At which biaxial strain in the (0001) plane does the in-plane stress of TiO (P-62m) come to 4.078 GPa, within 0.700 GPa? We run HSE06 calculations in the unnamed code to find out. At present the workflow accepts just the settings -1.5, -0.75, +0.75 and +1.5 %.

The first result is -3.495 GPa, at -0.75 %. The last run leaves the value too low. It is known that more stretching needs more tensile stress. Accordingly, the next run takes +0.75 %, giving 3.757 GPa. The result matches 4.078 GPa within the tolerance, and the search stops after two runs.